The target is a density of 8.61 g/cm³ for PbTe (rock salt), to within 0.01 g/cm³. Runs with LDA in SIESTA at different values of the pressure are used to locate it. The available settings for this search are 0, 0.5, 1 and 1.5 GPa, so the answer has to be taken from these alone.

Starting at 0 GPa, we obtain 8.45 g/cm³. Because pressure raises the density, a result that is too low tells us which side of the range to try next. We therefore choose 0.5 GPa and obtain 8.53 g/cm³. Based on a linear estimate through the last two runs, the target should lie at about 1.00 GPa. At 1 GPa, the nearest available setting, the result is 8.61 g/cm³. Since this matches the target of 8.61 g/cm³ within the tolerance, no further runs are needed.

The runs are gathered below in the order they were performed.

```
pressure (GPa),density (g/cm³)
0,8.45
0.5,8.53
1,8.61
```